# Screening crystals that contain nitrogen for a target band gap

The question here is which of 9 crystals that contain nitrogen has a band gap of 1.316 eV, within 0.100 eV. The band gap is calculated for one candidate at a time with LDA in Quantum ESPRESSO. Structural relaxation was carried out earlier with rev-vdW-DF2, and the relaxed structures served as input for these calculations. The mean atomic mass of every candidate is already known and is listed in the table below.

```
candidate	mean atomic mass (u)
AlGaB2N4 (Pmm2)	21.79
AlB2As3N6 (Amm2)	29.78
B8PN7 (Fmm2)	13.47
HgSbI2N (Amm2)	118.03
In4B2P3N3 (P3m1)	51.32
AlBN2 (C2/m)	16.45
VMnBr2N2 (P-6m2)	48.95
AlBN2 (P-62m)	16.45
GaN (P6_3/mmc)	41.87
```

The choice is guided by earlier results for crystals that contain nitrogen, where the band gap is mostly smaller when the mean atomic mass is higher.

The first candidate is VMnBr2N2, whose band gap comes out as 0.000 eV.

The result falls short of the target, so the search moves to B8PN7, whose mean atomic mass of 13.47 u is lower. It gives 1.972 eV.

From the last two points, a linear estimate suggests a mean atomic mass of roughly 25.27 u. The candidate nearest to this is AlGaB2N4, with 21.79 u, and its result is 2.410 eV.

Contrary to the rule of thumb, AlGaB2N4 lands further from the target, so the mean atomic mass cannot be the only factor. The search goes on. Since the result lies above the target, a crystal with a higher mean atomic mass is taken next: GaN, at 41.87 u, which gives 1.337 eV.

Since the result lies within the tolerance around the target of 1.316 eV, this crystal is the one sought, and the search is complete.